## Setting the transverse strain of Al4As3P (P-43m) by means of the strain along [001] under uniaxial stress

At what strain along [001] under uniaxial stress does the transverse strain of Al4As3P (P-43m) come to 0.3 %, within 0.1 %? Calculations with PBEsol in VASP 6.6.1 provide the answer. I could run the calculations only at the following settings: -2, -1, +1 and +2 %.

The starting point was +1 %, where the value came out as -0.3 %. The last result was too low, and because a crystal that is stretched in one direction usually shrinks across it, the following run used -1 %. It returned 0.3 %. With this value inside the tolerance, I ended the search, having made two runs.